## Selection of a crystal with a target degree of spin polarisation near the Fermi level from crystals of three elements

Calculations with RPBE in VASP 6.6.1 are used to identify which of 12 crystals of three elements has a degree of spin polarisation near the Fermi level of 83.1 %, within 3.0 %. The candidates are treated one at a time. Prior to these calculations, all structures were relaxed with PBEsol.

The table below lists the candidates together with their mean atomic masses, which are already known.

```
candidate  structure  mean atomic mass (u)
MnFe2Co         P4mm                    56
CrAlF5          Immm                    25
NbVO4           Imm2                    35
FeCo2Ni2        C2/m                    58
LuMnRh2      Heusler                   109
CrInF5          Immm                    37
HfVS4          P-4m2                    60
FePd6Pt       P4/mmm                   111
NbCrSe2        P-6m2                    76
VSeO          Pmn2_1                    49
TiMnRh2      Heusler                    77
BaTi3O6          R32                    38
```

Earlier results for crystals of three elements show that those with a higher mean atomic mass mostly have a lower degree of spin polarisation near the Fermi level. This guides the choice of candidates.

The search begins with VSeO, which gives 68.2 %. Since the value is too low, a candidate with a lower mean atomic mass follows, namely NbVO4 with 35 u. The calculation gives 82.3 %. This identifies the crystal sought, after two runs.